Among 10 crystals that contain arsenic, the one with a band gap of 0.55 eV, within 0.02 eV, was sought. The band gap was calculated for one candidate at a time with PBE in the unnamed code.

The mean atomic mass of each candidate is already known and is listed below.

```
candidate	mean atomic mass (u)
AlInAs2 (Pmn2_1)	73
In4AsP3 (I2_12_12_1)	78
Ga2In2AsP3 (Pmm2)	67
NbAs (WC type)	84
K4ZnBiAs (R3m)	72
Na6BiAs (P4/mmm)	53
GaInSbAs (Pmm2)	95
LiZnAs (half-Heusler)	49
Al4SbAsP2 (Pm)	46
Rb2Li2AsBr (R3m)	57
```

Earlier results for crystals that contain arsenic show that those with a higher mean atomic mass mostly have a smaller band gap. This relation was used to guide the choice of candidates.

A value of 0.50 eV was obtained for the first candidate, K4ZnBiAs. This result is too low, so a candidate with a lower mean atomic mass was taken next: Ga2In2AsP3, with a mean atomic mass of 67 u. It gave 0.43 eV. Against the rule of thumb, Ga2In2AsP3 led away from the target. The mean atomic mass is thus not the sole factor, and further candidates were considered. As the value fell short of the target, Rb2Li2AsBr, whose mean atomic mass is lower at 57 u, was calculated next and gave 0.33 eV. Contrary to expectation, the result for Rb2Li2AsBr lies further from the target, so the mean atomic mass alone is not decisive. Further candidates were then calculated. A crystal with a lower mean atomic mass was needed after this low value, and Al4SbAsP2, at 46 u, was calculated, giving 0.66 eV. The two most recent results, joined by a straight line, point to a mean atomic mass of roughly 50 u. LiZnAs, with 49 u, is the nearest remaining candidate, and its calculation gave 0.54 eV. With this, the sought crystal was found after five runs in total.